This entry searches for the biaxial strain in the (100) plane at which AlGaIn2N4 (Cm) has a minimum direct gap of 1.85 eV, within 0.01 eV. All runs use HSE06@PBE in GPAW. The crystal structures come from an earlier relaxation with PBEsol. Runs are available only at -1, -0.5, 0, +0.5 and +1 %.

At 0 %, the first run gives 1.89 eV.
This is above the target. To find the direction, a second run is made at +1 %. It gives 1.80 eV.
A linear estimate from the last two runs puts the target at about +0.44 %. The next run is at +0.5 %, the nearest setting. Result: 1.84 eV.
That is close enough to 1.85 eV. Search done after three runs.